## Dependence of the mean nearest-neighbour distance of Sr2Si (Pnma) on biaxial strain in the (010) plane

For Sr2Si (Pnma), the biaxial strain in the (010) plane is sought at which the mean nearest-neighbour distance equals 3.190 Å within 0.004 Å. All runs use PBE in GPAW. Calculations are available only at the following settings: -1.5, -0.75, 0, +0.75 and +1.5 %.

At +0.75 %, the starting point, the result is 3.230 Å.

So far the result is too high, and stretching a crystal usually moves its atoms apart. The search therefore moves to -0.75 %, which gives 3.190 Å.

The search is complete after two runs, since the result lies within the tolerance.